**Effect of share of N replaced by O on the lattice parameter c of VWN2 (P-6m2), with a target value in view**

Question: what share of N replaced by O gives VWN2 (P-6m2) a lattice parameter c of 5.4902 Å, within 0.0060 Å? The runs below use PET-MAD-S 1.6 as implemented in UPET. I can run calculations only at the following settings: 0, 5.56, 12.5 and 25 %.

At 12.5 %, the result is 5.5327 Å. This is too high. A single run does not tell me the direction, so I add a run at 25 % and get 5.8143 Å. The last step went the wrong way, so I try 5.56 %, on the other side. It gives 5.5062 Å. The value moved the right way but stopped short, so I try 0 %, further along. It gives 5.4760 Å. The search ends without a match. Results for 0 % and 5.56 %, adjacent settings, fall on either side of 5.4902 Å, and both are outside the tolerance. 0 % comes closest at 5.4760 Å. Interpolating linearly between them, I estimate the target setting at about 2.6 %.